Using LAMMPS 22 Jul 2025 with Stillinger-Weber, several runs were made to find the strain along [0001] under uniaxial stress at which CdHgSeS (R3m) has a mean nearest-neighbour distance of 2.557 Å, allowing a difference of 0.001 Å. No settings other than 0, +0.8, +1.6 and +2.4 % can be used in the calculations.

Starting at 0 %, the calculated value is 2.552 Å.

At this stage the value is too low. Since stretching a crystal usually moves its atoms apart, the search moved to +0.8 %, and the calculation there gave 2.557 Å. Since this lies within the tolerance, no further runs are needed.